Searching crystals that contain yttrium for a target formation energy

Here we go through 11 crystals that contain yttrium, calculating the formation energy of one at a time with PBE in ABINIT, until one reaches 0.45 eV/atom within 0.10 eV/atom. Earlier calculations give the mean nearest-neighbour distance for every candidate, as listed here.

| candidate | structure | mean nearest-neighbour distance (Å) |
|---|---|---|
| YGaO3 | R-3c | 2.0356 |
| YScAlN3 | P3m1 | 2.2288 |
| YN | WC type | 2.4682 |
| YNb | R-3m | 3.2104 |
| YScO3 | P3m1 | 2.1667 |
| YAlO3 | P6_3/mmc | 1.9469 |
| YGa3B4O12 | R32 | 1.5159 |
| YVSi2O8 | I-4m2 | 1.7240 |
| YSc2AlN4 | P2/m | 2.2289 |
| Y3Cu2Au | P-3m1 | 2.9805 |
| Li2Y2MgSn | P-6m2 | 2.9464 |

Among crystals that contain yttrium, a larger mean nearest-neighbour distance has in earlier results mostly gone with a higher formation energy, and we use this to pick the next candidate. First we calculate YScAlN3 and obtain -1.46 eV/atom. Too low, so we pick a larger mean nearest-neighbour distance. For Y3Cu2Au, with 2.9805 Å, we get -0.46 eV/atom. That falls short. A crystal with a larger mean nearest-neighbour distance is next, namely YNb at 3.2104 Å, giving 0.49 eV/atom. The search ends here, since this crystal is the one sought.